Among 14 crystals that contain cobalt, the aim was a maximum zone-centre phonon frequency without LO shift of 543 cm⁻¹ to within 10 cm⁻¹. Each candidate was calculated in turn with PBEsol in VASP 6.6.1. The known mean atomic mass of all candidates is given below.

| candidate | structure | mean atomic mass (u) |
|---|---|---|
| AlGaCo2 | Heusler | 53.6 |
| TiCo3C | Pm-3m | 47.3 |
| VAlCo2 | Heusler | 48.9 |
| CoCu2Ag | P3m1 | 73.5 |
| CoSb | NiAs type | 90.3 |
| CoO | P4_2/mmc | 37.5 |
| Sc2GaCo | P4/mmm | 54.6 |
| Co2NiRh | Pmm2 | 69.9 |
| TiAlCoPt | P4mm | 82.2 |
| TiNbCo6 | P-6m2 | 61.8 |
| CoNiSi | half-Heusler | 48.6 |
| NaCo2AgO4 | C2/m | 39.1 |
| GaCoRe2 | Heusler | 125.3 |
| Co2Ir | CdI2 type | 103.4 |

In earlier results for crystals that contain cobalt, the maximum zone-centre phonon frequency without LO shift was mostly lower when the mean atomic mass was higher. The candidates were chosen with this in mind.

1. The maximum zone-centre phonon frequency without LO shift of TiAlCoPt, the first candidate, was 398 cm⁻¹.
2. Since the result was too low, we chose Sc2GaCo, with a lower mean atomic mass of 54.6 u. It gave 278 cm⁻¹.
3. The result for Sc2GaCo moved away from the target, against the rule of thumb, so the mean atomic mass was not all that counted. The search went on. Since the result was too low, we chose CoO, with a lower mean atomic mass of 37.5 u. It gave 624 cm⁻¹.
4. From a straight line through the two latest results, the target lay near a mean atomic mass of 41.5 u. We took NaCo2AgO4, at 39.1 u, and obtained 543 cm⁻¹.

This crystal was the one sought, which ended the search.